### Choice of strain along [100] under uniaxial stress for a required uniaxial stress in In4SbAs3 (Cm)

The uniaxial stress of In4SbAs3 (Cm) depends on the strain along [100] under uniaxial stress. Target: −1.2 GPa, tolerance 0.1 GPa. Each run is a PET-OMAD-S+D3(BJ) calculation in UPET. The calculations cover -1.6, -0.8, +0.8 and +1.6 %. No other settings are available.

The first run is at −0.8 %. It gives −0.6 GPa.

It is known that more stretching needs more tensile stress. The value is too high, so −1.6 % is the next setting. It gives −1.2 GPa. This is within the tolerance. The search ends after two runs.